# Search over pressure for a target minimum direct gap of Zn2CdHgS4 (Cm)

The target is a minimum direct gap of 1.82 eV for Zn2CdHgS4 (Cm), with a tolerance of 0.01 eV. The setting varied is pressure, and each point is calculated with LAK in VASP. Before these calculations, the structures were relaxed with r2SCAN. Runs are restricted to 0, 1.5, 3 and 6 GPa, with no intermediate settings possible.

A first calculation at 0 GPa returns 1.63 eV.

Since the first run, at the extreme setting, came out too low, the search can only move in one direction. 1.5 GPa comes next and gives 1.69 eV.

A straight line through the two latest results crosses the target at roughly 4.8 GPa. With 6 GPa as the nearest available setting, the run gives 1.82 eV.

This meets the target within the tolerance, which ends the search.